# Finding the biaxial strain in the (0001) plane that gives HfRhGe (P-62m) a chosen density of states near the Fermi level

Using PBEsol in GPAW 26.7.0, we search for the biaxial strain in the (0001) plane that gives HfRhGe (P-62m) a density of states near the Fermi level of 0.72 states/eV per atom, within 0.01 states/eV per atom. At settings other than -2, -1, 0, +1 and +2 %, no runs could be done.

Starting at -2 % gives a value of 0.56 states/eV per atom. With the first run at the limit of the range and its value too low, only the settings on the far side were left to try. -1 % came next and gave 0.61 states/eV per atom. The last two runs give a linear estimate of about +1.2 %. The nearest setting to this is +1 %, where the result is 0.72 states/eV per atom. This is within the tolerance, so the search ended after three runs.